In this part we want to find the biaxial strain in the (100) plane at which the density of SiSn3O8 (Cmmm) reaches 6.358 g/cm³, within 0.010 g/cm³. To answer this we ran calculations with rigid-ion Morse in LAMMPS. The calculations could be done at 0, +1, +2 and +3 % only.

We started at 0 % and got 6.450 g/cm³. Our current value is too high. From physics we expect that stretching a crystal usually lowers its density. Following that, we chose +2 %, and it gave 6.276 g/cm³. From a straight line through the last two runs we expect the target at about +1.1 %. The nearest setting is +1 %, giving 6.363 g/cm³. We stopped here, since this result is within the tolerance. In total the search took three runs.